## Thickness of a film with (100) faces as a control on the quasiparticle mass enhancement of CrP2 (C2/m)

We search for the thickness of a film with (100) faces that brings the quasiparticle mass enhancement of CrP2 (C2/m) to 1.23, with a tolerance of 0.01. Each run uses PBEsol+DMFT in w2dynamics. All structures had been relaxed beforehand with r2SCAN. DMFT describes the paramagnet at 600 K. The calculations can be set up for the following settings and no others: 3.5, 7.1, 10.6 and 14.1 Å.

A first run at 7.1 Å returns 1.34. The result exceeds the target. A second run at 3.5 Å is needed to see the trend, and it yields 2.03.

Since the last change led away from the target, we try 10.6 Å instead and obtain 1.26. The direction was right, the step too short. Going further to 14.1 Å gives 1.23. The result lies within the tolerance, and the target of 1.23 is met after four runs.